### The pressure at which TiCoSb (half-Heusler) attains a prescribed maximum zone-centre phonon frequency without LO shift

This section determines, by calculation with r2SCAN in VASP 6.6.1, the pressure that gives TiCoSb (half-Heusler) a maximum zone-centre phonon frequency without LO shift of 286 cm⁻¹ to within 1 cm⁻¹. At settings other than 0, 2, 4 and 8 GPa, no runs could be done.

The search begins at 4 GPa, where the result is 275 cm⁻¹.

Being too low, the result calls for a change of setting whose direction is not yet known. The run at 8 GPa gives 286 cm⁻¹.

With this value the tolerance is met, and the search is complete.